The task is to set the pressure so that the lattice parameter a of Ni3PtGe4 (P4/mmm) is 2.93 Å, give or take 0.01 Å. We use PBEsol calculations in Quantum ESPRESSO 7.5. The runs are limited to 0, 5, 10 and 15 GPa.

The first run is at 0 GPa. It gives 2.98 Å. The result was too high, so the setting had to change. From physics, pressure usually shortens the lattice parameters. This points to 10 GPa, which gave 2.90 Å. A linear estimate from the last two runs gives about 6.2 GPa. The closest setting we have is 5 GPa. The run there gives 2.93 Å. So the target of 2.93 Å is met within the tolerance. It took three runs.